## Mean nearest-neighbour distance of Ta2O5 (Cmmm) as a function of biaxial strain in the (001) plane

This section describes a search for the biaxial strain in the (001) plane that brings the mean nearest-neighbour distance of Ta2O5 (Cmmm) to 1.917 Å, within 0.001 Å. All runs use rev-vdW-DF2 in CP2K. Calculations are available only at the following settings: -1, -0.5, 0, +0.5 and +1 %.

An initial calculation at +1 % yields 1.943 Å. At this stage the result is too high. It is known that stretching a crystal usually moves its atoms apart. The search therefore moves to +0.5 %, where the calculated value is 1.937 Å. A linear estimate based on the last two results places the target near −1.17 %. The run is made at the closest available setting, −1 %, and yields 1.918 Å. This value agrees with the target of 1.917 Å within the tolerance, so no further run is required.